Among 13 crystals of space group I4/mmm that contain aluminium, we seek one whose bulk modulus equals 162 GPa within 2 GPa. The bulk modulus is computed with SevenNet-l3i5 in SevenNet, for a single candidate per run. The following table gives, for each candidate, the volume per atom as found in earlier calculations.

```
candidate   volume per atom (Å³)
Y2ScAlN4                   12.81
Al2Co2Pt                   12.43
Al4CoNiRu2                 12.87
AlIr7                      14.41
Ta3NbAl4                   16.78
YSc2AlN4                   11.77
Al10CuPt4                  17.26
Sc2AlN3                    10.66
AlPd7                      15.19
AlNi7                      10.99
AlNi2                      11.54
Al4CoNi2Pt                 12.73
Sc4AlN5                    11.00
```

To guide the choice, we rely on a trend seen in earlier results for crystals of space group I4/mmm that contain aluminium: where the volume per atom is larger, the bulk modulus is mostly lower.

We start with Y2ScAlN4 and obtain a bulk modulus of 182 GPa. Since we are above the target, we move to a larger volume per atom. AlIr7, at 14.41 Å³, gives 342 GPa. The result for AlIr7 moved away from the target, against the rule of thumb. So the volume per atom is not all that counts. We continue the search. We are above the target and go to a larger volume per atom: the calculation for Al10CuPt4, with a volume per atom of 17.26 Å³, yields 115 GPa. A straight line through the last two results puts the target at a volume per atom of about 16.67 Å³. Of the remaining candidates, Ta3NbAl4 (16.78 Å³) comes nearest. It gives 162 GPa. The search is complete: this is the crystal we were after, found after four runs.